# Matching a required formation energy within crystals that contain rhenium

This section searches 11 crystals that contain rhenium for a formation energy of -1.474 eV/atom, with a tolerance of 0.060 eV/atom. Each candidate is calculated in turn with WC using SIESTA. Each candidate's mean atomic mass is known in advance and appears in the following table.

```
candidate,structure,mean atomic mass (u)
Re3MoO12,Pmmm,52.9
NbRe3,Cmmm,162.9
TiReB,Fmmm,81.6
Cd2Re2O7,Fd-3m,64.5
BaNaRePbO6,F-43m,65.0
TaReB,Fmmm,126.0
ReMoO6,Pmm2,47.3
ReMoO6,P4mm,47.3
NbReB,Fmmm,96.6
Ba2NaReO6,Fm-3m,58.0
NbReSi,P-62m,102.4
```

Within crystals that contain rhenium, earlier results link a higher mean atomic mass to a higher formation energy in most cases. The candidates are chosen accordingly.

The search starts with NbRe3, whose formation energy comes out as 0.093 eV/atom. This result is too high, so the next candidate has a lower mean atomic mass: NbReB, with 96.6 u. It gives -0.442 eV/atom. To bring the value down, the next candidate is Re3MoO12, with a lower mean atomic mass of 52.9 u. Its result is -1.805 eV/atom. A straight line through the last two results places the target at a mean atomic mass of about 63.5 u. Of the remaining candidates, Cd2Re2O7 comes closest with 64.5 u, and it gives -1.480 eV/atom. With this result the search for a crystal matching -1.474 eV/atom is complete.